Which of 12 crystals of space group Cmmm has a volume per atom of 10.964 Å³, within 0.600 Å³? Candidates are calculated one by one with TM in VASP. Mean atomic mass, already available, per candidate:

\begin{tabular}{lr}
\hline
candidate & mean atomic mass (u) \\
\hline
ZrTaCo4Si4 & 62 \\
Zn2CdCo6Si3 & 57 \\
Pb4TeSe3 & 149 \\
Si3GeO8 & 24 \\
TiSi3O8 & 22 \\
Zr4CN & 65 \\
NiCu3 & 62 \\
Hg4TeSe3 & 146 \\
LuWO4 & 70 \\
AgPd3 & 107 \\
Ti4CN & 36 \\
AuPd3 & 129 \\
\hline
\end{tabular}

The choice follows a trend seen before in crystals of space group Cmmm. A higher mean atomic mass there mostly means a larger volume per atom.

Starting point ZrTaCo4Si4, result 12.771 Å³. This is too high, so a crystal with a lower mean atomic mass comes next: Zn2CdCo6Si3, whose mean atomic mass is 57 u. It gives 11.337 Å³. Match found after two runs: this is the crystal that was sought.